This entry records a search over share of S replaced by Se for Mo4Te5S3 (Cm). The target is a mean nearest-neighbour distance of 2.62 Å, within 0.01 Å, and each run is a rev-vdW-DF2 calculation in Quantum ESPRESSO 7.5. The available runs cover 0, 33.3, 66.7 and 100 % and nothing in between.

The first run, at 33.3 %, gives 2.56 Å. That is too low, and one run does not tell me which way to go, so I try 66.7 % next. It gives 2.60 Å. The value moved toward the target but not enough, so I try 100 %, further along. It gives 2.63 Å. This lies close enough to the target of 2.62 Å, and I stopped after three runs.